# Si3GeO8 (Cmmm): adjusting biaxial strain in the (001) plane to reach a chosen band gap

This search fixes the biaxial strain in the (001) plane for which Si3GeO8 (Cmmm) reaches a band gap of 3.944 eV, give or take 0.020 eV. Calculations: PBEsol, VASP 6.6.1. We can run the calculations only at -1.6, -0.8, 0, +0.8 and +1.6 %.

At 0 % the calculation returns 3.851 eV.

Below target, direction unknown. Second run at +1.6 %: 3.667 eV.

We fit a straight line to the last two runs, which hits the target near -0.81 %. The run at -0.8 %, closest to that, gives 3.952 eV.

This meets the target of 3.944 eV, so no further runs are needed.